Finding the biaxial strain in the (10-10) plane that gives Al3Sb2As (P3m1) a target minimum direct gap

The target is a minimum direct gap of 1.73 eV (within 0.01 eV) for Al3Sb2As (P3m1). Calculations with PBE0@PBE in GPAW locate the required biaxial strain in the (10-10) plane. All structures had previously been relaxed at the PBEsol level. Within this study, simulations are restricted to -3, -2, -1 and 0 %.

A first calculation at -2 % returns 1.64 eV.

This is too low, and one run does not indicate the direction, so a second run at 0 % follows. It gives 1.73 eV. This lies within the tolerance of the target, so the search ends after two runs.